At which biaxial strain in the (100) plane does the strain normal to the plane of Si3Ge4Sn3C2 (Pmm2) reach -0.9 %, within 0.2 %? We answer this with PBEsol calculations in GPAW. The settings you can choose from are -2, -1, +1 and +2 %, and nothing in between can be run.

The calculation at +2 % comes out at -1.9 %. At this point the result is too low, and a crystal that is stretched in a plane usually gets thinner across it. The search therefore continues with +1 %, which yields -0.9 %. This is within the tolerance, so the search ends here.